Calculations with LDA in SIESTA 5.4.2 are made one candidate at a time, to find which of 13 crystals that contain hafnium has a volume per atom of 14.01 Å³, within 0.50 Å³. For every candidate, the mean atomic mass is known in advance, as follows.

<table>
<tr><th>candidate</th><th>mean atomic mass (u)</th></tr>
<tr><td>HfMo2N (Cmmm)</td><td>96.10</td></tr>
<tr><td>ZrHfSe2S2 (P-3m1)</td><td>81.96</td></tr>
<tr><td>ZrHfN2 (Pmmn)</td><td>74.43</td></tr>
<tr><td>HfAu (P4/nmm)</td><td>187.73</td></tr>
<tr><td>HfSiO4 (Cmmm)</td><td>45.10</td></tr>
<tr><td>ZrHfSi2O8 (I-4m2)</td><td>37.82</td></tr>
<tr><td>ZrHfS4 (P-3m1)</td><td>66.33</td></tr>
<tr><td>HfTiCuAs3 (Pmm2)</td><td>85.78</td></tr>
<tr><td>HfTiSi2 (Cmmm)</td><td>70.63</td></tr>
<tr><td>MgHf2ZnO6 (R3)</td><td>54.27</td></tr>
<tr><td>Hf3TiH8 (I4/mmm)</td><td>49.28</td></tr>
<tr><td>Sc3Hf (P-6m2)</td><td>78.34</td></tr>
<tr><td>HfSnO4 (Pmn2_1)</td><td>60.20</td></tr>
</table>

Guided by earlier results for crystals that contain hafnium, the search relies on the finding that those with a higher mean atomic mass mostly show a larger volume per atom.

The first candidate is ZrHfN2, and its volume per atom comes out as 11.43 Å³. Since the value is below the target, HfMo2N follows, its mean atomic mass of 96.10 u being higher. It returns 13.95 Å³. This is the crystal the search was looking for, found after two runs.